The search covers 9 sheets that contain sulfur. Its aim is an electron affinity of 3.4 eV, within 0.1 eV. Each step is one calculation with PBEsol+D3 in GPAW 26.7.0. Before these calculations, all structures were relaxed with PBE+D3(BJ). The following table shows the band gap for each candidate. The values come from earlier calculations.

| candidate | form | band gap (eV) |
|---|---|---|
| Ga3SeS2 | single layer | 2.16 |
| Sb2S3 | single layer | 1.29 |
| BiSbS3 | single layer | 1.14 |
| In2SeS | 2 layers | 1.07 |
| GaS | 4 layers | 1.62 |
| GeS2 | 3 layers | 1.11 |
| SnSeS | 5 layers | 0.71 |
| SnS2 | single layer | 1.53 |
| SiS2 | 2 layers | 3.10 |

For sheets that contain sulfur, the band gap and the electron affinity tend to move in opposite directions. A larger band gap usually means a smaller electron affinity. The search uses this pattern. For In2SeS, the first candidate, the electron affinity is 4.9 eV. The target is lower. Hence Ga3SeS2 is tried, whose band gap is larger at 2.16 eV. Its value is 3.9 eV. This is above the target. The next candidate should have a larger band gap. The choice is SiS2 (3.10 eV), which gives 3.4 eV. This crystal is the one that was looked for.